## Target band gap within crystals of space group R-3m that contain oxygen

Candidates are calculated one after another until one has a band gap of 4.8 eV, within 0.2 eV. The pool holds 9 crystals of space group R-3m that contain oxygen. The method is GLLB-SC in GPAW. Before these calculations, all structures were relaxed with PBEsol.

Already known for all candidates is the mean atomic mass. It appears in the table.

| candidate | mean atomic mass (u) |
|---|---|
| GaCuO2 | 41 |
| AlCuO2 | 31 |
| InCuO2 | 53 |
| Li2TaCo3O8 | 36 |
| CaMgO2 | 24 |
| RbKSn2O3 | 59 |
| LiAlO2 | 16 |
| HgPbO2 | 110 |
| Cu2O | 48 |

This search draws on earlier results for crystals of space group R-3m that contain oxygen. In those, the band gap was mostly smaller when the mean atomic mass was higher. The next candidate is chosen accordingly. First, Cu2O is calculated. It gives 2.4 eV. The target is higher. Hence CaMgO2 is tried, whose mean atomic mass is lower at 24 u. Its value is 8.0 eV. If the last two results are joined by a straight line, the target corresponds to a mean atomic mass of roughly 38 u. Among those not yet calculated, Li2TaCo3O8 (36 u) is nearest, and the result is 2.4 eV. The last two results, joined by a straight line, suggest a mean atomic mass of about 31 u. Among those left, AlCuO2 (31 u) is closest, and it gives 3.4 eV. No match was found. For the wanted crystal, the mean atomic mass should lie between 24 u and 31 u. This follows from the results so far and from the rule that guided the search. No candidate left untried falls between these values. The result nearest to this range was that of AlCuO2, at 3.4 eV.